The goal is to find which of 11 crystals with the rock-salt structure has a volume per atom of 34.570 Å³, within 0.900 Å³. The volume per atom is calculated with vdW-DF-cx in SIESTA 5.4.2, one candidate at a time. The following table gives the mean atomic mass of each candidate, which is already known.

```
candidate  mean atomic mass (u)
LaTe                      133.3
HfN                        96.2
PbTe                      167.4
AlS                        29.5
InN                        64.4
MgS                        28.2
LuSe                      127.0
NaSi                       25.5
BN                         12.4
NaCl                       29.2
InSb                      118.3
```

We use a trend to guide the search. For crystals with the rock-salt structure, earlier results link a higher mean atomic mass to a larger volume per atom in most cases.

I started with HfN. The calculation gives 11.540 Å³. The result falls short of the target. The next crystal needs a higher mean atomic mass. LaTe fits this with 133.3 u. Its result is 33.194 Å³. This is too low. The next choice is PbTe, which has a higher mean atomic mass of 167.4 u. Its result is 34.380 Å³. This crystal meets the target. No further candidates need to be checked.